**On the minimum direct gap of crystals of three elements and the choice of a crystal with a set value**

Which of 13 crystals of three elements comes to a minimum direct gap of 5.0 eV, within 0.1 eV, was determined through successive HSE06@PBE calculations in GPAW, one candidate per run. Before the calculations, the structures were relaxed with PBEsol.

Each candidate's mean atomic mass, which is known in advance, appears in the following table.

| candidate | structure | mean atomic mass (u) |
|---|---|---|
| MgNb2O6 | P2_12_12 | 34.01 |
| CaIn2Se4 | Aem2 | 83.66 |
| Hf3Ge3N8 | P-6 | 61.82 |
| AlB3N4 | P-43m | 14.43 |
| SnSiO4 | P-6m2 | 35.13 |
| CsKSe | half-Heusler | 83.66 |
| SrSnO2 | P2_1/m | 59.58 |
| AlBN2 | Pmc2_1 | 16.45 |
| MgCN2 | R-3m | 16.08 |
| NaNO2 | Imm2 | 17.25 |
| KLaO2 | P6_3/mmc | 52.50 |
| KAgF4 | I4/mcm | 37.16 |
| NaAgBr2 | R-3m | 72.67 |

Among crystals of three elements, a higher mean atomic mass has in earlier results mostly gone with a smaller minimum direct gap, which served as a guide in choosing the next candidate.

A calculation for NaAgBr2, the first candidate, yields 3.6 eV. The result lies below the target, and the search moves to a lower mean atomic mass. For KAgF4 (37.16 u) the calculation yields 4.0 eV. The value being too low, the search turns to AlBN2, which has a lower mean atomic mass (16.45 u). Its calculated value is 6.1 eV. A linear estimate from the two latest results places the target near a mean atomic mass of 27.30 u. The nearest remaining crystal is MgNb2O6 (34.01 u), which yields 5.0 eV. Its result meets the target of 5.0 eV within the tolerance, which identifies it as the crystal sought.